A crystal with a formation energy of −0.649 eV/atom, within 0.030 eV/atom, was searched for among 15 crystals that contain sulfur. To this end, the formation energy was computed with GPAW 26.7.0, using PBEsol, for one candidate at a time.

Values of the mean atomic mass, available for all candidates beforehand, are collected below.

```
candidate          mean atomic mass (u)
MgZnCd2Te3S (P1)                   91.2
ZrSnS4 (Pc)                        56.4
Sb2S (Cmce)                        91.9
GeSnTeS3 (P1)                      69.2
ZnReS4 (P2/m)                      63.3
CuAgS (Cmcm)                       67.8
Pb6TeSe2S3 (C2/m)                 135.4
Cd3GeS4 (R3m)                      67.3
Zn3TeS2 (Cmc2_1)                   64.6
MgZn4S5 (I-4)                      44.6
Zn5TeSeS3 (C222)                   63.0
Na2LiS3 (Amm2)                     24.8
Zn2HgSe2S (I-4m2)                  86.9
Li2Al2SeS3 (C2)                    30.4
Ti2GaSeS2 (C2)                     51.4
```

The choice of the next candidate was based on earlier results for crystals that contain sulfur, according to which a higher mean atomic mass is mostly accompanied by a higher formation energy. A value of −0.914 eV/atom was obtained for the first candidate, Ti2GaSeS2. As the value was too low, GeSnTeS3 was taken next because of its higher mean atomic mass of 69.2 u. A value of −0.247 eV/atom was obtained. A straight line through the last two results put the target at a mean atomic mass of about 58.5 u. Of the candidates left, ZrSnS4 came nearest, at 56.4 u, and gave −0.904 eV/atom. Fitting a straight line to the last two results pointed to a mean atomic mass of about 61.4 u. Next was Zn5TeSeS3, with 63.0 u, the nearest available. Result: −0.681 eV/atom. The result lay below the target. Accordingly, a candidate with a higher mean atomic mass was selected, namely Zn3TeS2 (64.6 u), which gave −0.656 eV/atom. This crystal is therefore the one that was sought, and the search was ended.